The task was to determine at which share of Se replaced by S Ga2AgAsSe2 (I-4m2) has a density of 5.439 g/cm³ to within 0.030 g/cm³. I answered it with WC runs in SIESTA. In this setup, runs are possible only at 0, 25, 50, 75 and 100 %.

I began with a run at 50 %, which gave 5.174 g/cm³. With the value too low and only one run done, I chose 0 % as a probe. It gave 5.437 g/cm³. The result lies within the tolerance of the target, so no further runs are needed.